**On the biaxial strain in the (110) plane required for a given strain normal to the plane in GeO2 (P4_12_12)**

The aim is to find the biaxial strain in the (110) plane at which GeO2 (P4_12_12) has a strain normal to the plane of 1.00 %, to within 0.10 %. Calculations were carried out with PBEsol in VASP 6.6.1. Runs can be carried out at -1.6, -0.8, +0.8 and +1.6 % and at no other settings.

Starting at +0.8 %, the calculation returns −0.49 %.
So far the value is too low. It is known that a crystal that is stretched in a plane usually gets thinner across it. The search therefore continues with −1.6 %, and the result is 0.94 %.
This agrees with the target of 1.00 % within the tolerance, and the search ends after two runs.